# Share of Se replaced by Te and the volume per atom of Ge3PbSe3S (Pm)

The task is to find the share of Se replaced by Te at which Ge3PbSe3S (Pm) has a volume per atom of 26.6 Å³, to within 0.2 Å³. Calculations with rev-vdW-DF2, run in Quantum ESPRESSO, are used for this. Runs can be carried out at 0, 33.3, 66.7 and 100 %, and at no other setting.

Starting at 33.3 %, the calculation gives 25.4 Å³. This is too low. One run does not show which direction to take, so a second run is made at 66.7 %, giving 26.5 Å³. The target is reached within the tolerance after two runs, and the search ends here.